Which of 9 crystals of four elements has a bulk modulus of 139.8 GPa, within 7.0 GPa? We calculate bulk modulus for one candidate at a time, at the PET-OMAD-S level with UPET 0.3.1. Earlier calculations give the mean nearest-neighbour distance of each candidate, as listed below.

| candidate | mean nearest-neighbour distance (Å) |
|---|---|
| Mg2Zn2Te3Se (R3m) | 2.616 |
| ZrHfGe2O8 (I-4) | 1.838 |
| B3PC6N2 (P1) | 1.585 |
| Al2GaAsN2 (I-4m2) | 2.027 |
| ZrHfTi2Si4 (Pmmm) | 2.680 |
| Al2CuAgS4 (I-42m) | 2.300 |
| Sc3Ga3WO12 (R3) | 1.929 |
| Mg2Zn3Te3Se2 (R3m) | 2.591 |
| CsKMgTe2 (P-4m2) | 3.176 |

For crystals of four elements, earlier results show that a larger mean nearest-neighbour distance mostly goes with a lower bulk modulus. This trend guides the choice of the next candidate.

For Mg2Zn2Te3Se, the first candidate, the calculated bulk modulus is 43.4 GPa. Next is Al2GaAsN2, whose mean nearest-neighbour distance of 2.027 Å is smaller. Its result is 129.4 GPa. From a straight line through the two latest points, the target lies near a mean nearest-neighbour distance of 1.956 Å. We calculate Sc3Ga3WO12, at 1.929 Å, and obtain 143.7 GPa. This identifies the crystal sought, which concludes the search.